Which of 12 crystals with the cubic perovskite structure has a lattice parameter a of 4.0753 Å, within 0.0500 Å? The lattice parameter a is calculated with SevenNet-l3i5 in SevenNet, one candidate at a time. The mean atomic mass of each candidate is already known and listed below.

```
candidate  mean atomic mass (u)
KZnF3                     32.29
CsPbI3                   144.16
KCdCl3                    51.57
BaSnO3                    60.81
LaScO3                    46.37
CaZrO3                    35.86
KCdF3                     41.70
CsSnF3                    61.72
SiPbO3                    56.66
PbBiO3                    92.84
KHgF3                     59.34
GeSnO3                    47.87
```

For crystals with the cubic perovskite structure, earlier results indicate that the lattice parameter a is mostly larger where the mean atomic mass is higher. The choice of candidates follows this trend. The search begins with CsPbI3, which gives 6.3825 Å. Above target, so the search moves to LaScO3, with a lower mean atomic mass (46.37 u), and obtains 4.0764 Å. This is the crystal the search was looking for.